Among 8 crystals of three elements, we look for one whose longitudinal speed of sound comes to 8.0 km/s within 0.1 km/s, calculating the longitudinal speed of sound with MACE-MPA-0 in MACE for one candidate after another. The mean nearest-neighbour distance of each candidate is already known from earlier calculations and is listed in the following table.

| candidate | structure | mean nearest-neighbour distance (Å) |
|---|---|---|
| TiVO4 | P2_12_12_1 | 1.86 |
| VMoSi | half-Heusler | 2.52 |
| CoPtSi4 | R-3m | 2.34 |
| Zr2VN3 | P-3m1 | 2.21 |
| CoPtSi2 | Pmn2_1 | 2.34 |
| AlCoAg | I4mm | 2.52 |
| In4Sb3P | Amm2 | 2.72 |
| SiCO4 | C222_1 | 1.43 |

Earlier results for crystals of three elements show that those with a larger mean nearest-neighbour distance mostly have a lower longitudinal speed of sound. This guides the choice among the candidates.

The first candidate is VMoSi, whose longitudinal speed of sound comes out as 5.4 km/s. As the last result is too low, we move to TiVO4, whose mean nearest-neighbour distance is smaller at 1.86 Å, and obtain 8.0 km/s. The value lies within the tolerance, so this is the crystal the search was meant to find.